## Matching a wanted band gap within crystals of three elements

The 9 crystals of three elements are searched for a band gap of 2.1 eV, within 0.1 eV, by calculating one candidate at a time with LDA in Quantum ESPRESSO 7.5. Structures had been relaxed with PBEsol before these calculations.

Known mean atomic mass of the candidates:

```json
[
  {"candidate": "RbScO2", "structure": "R-3m", "mean atomic mass (u)": 41},
  {"candidate": "FeCoPd", "structure": "P3m1", "mean atomic mass (u)": 74},
  {"candidate": "Al4CuRh", "structure": "I422", "mean atomic mass (u)": 46},
  {"candidate": "Ge2SnN4", "structure": "R3m", "mean atomic mass (u)": 46},
  {"candidate": "MgCdSe2", "structure": "I-42d", "mean atomic mass (u)": 74},
  {"candidate": "RbYS2", "structure": "R-3m", "mean atomic mass (u)": 60},
  {"candidate": "TaWSi4", "structure": "Cmmm", "mean atomic mass (u)": 80},
  {"candidate": "Hg6Te5Se", "structure": "P3m1", "mean atomic mass (u)": 160},
  {"candidate": "Pb5Te4S", "structure": "C2/m", "mean atomic mass (u)": 158}
]
```

In earlier results for crystals of three elements, the band gap is mostly smaller where the mean atomic mass is higher. Candidates are chosen accordingly. RbScO2 comes first and gives 3.2 eV. Too high, hence a higher mean atomic mass. TaWSi4, at 80 u, gives 0.0 eV. The last two results, joined by a straight line, reach the target at a mean atomic mass of about 54 u. Of the remaining crystals, RbYS2 with 60 u is closest. It gives 2.1 eV. RbYS2 gives 2.1 eV, which meets the target of 2.1 eV, after three runs.